**Matching a target minimum direct gap within a set of crystals that contain scandium**

This search asks which of 8 crystals that contain scandium reaches a minimum direct gap of 0.869 eV, within 0.010 eV. The minimum direct gap is computed for a single candidate at each step, with LDA (VWN) in FLEUR. The crystal structures were relaxed beforehand with rev-vdW-DF2. Here are the candidates together with their known mean atomic mass.

```
candidate          mean atomic mass (u)
Sc2Ge2Se5 (P-3m1)                    70
ScGe2SbTe5 (P3m1)                   106
Sc2Ge2Te5 (P-3m1)                    97
ScGe2SbSe5 (P3m1)                    79
Sc4GeTe7 (P-3m1)                     95
Sc2Ge2S5 (P-3m1)                     44
Sc2Ge2O5 (P-3m1)                     35
Sc2SnTe4 (R-3m)                     103
```

Earlier results for crystals that contain scandium show that those with a higher mean atomic mass mostly have a smaller minimum direct gap. We use this to guide the choice.

The first candidate is Sc2Ge2Se5, with a minimum direct gap of 0.721 eV. We need to go up, so we try a lower mean atomic mass: Sc2Ge2S5 at 44 u, which gives 0.863 eV. This crystal is the one we were looking for, and the search stops here.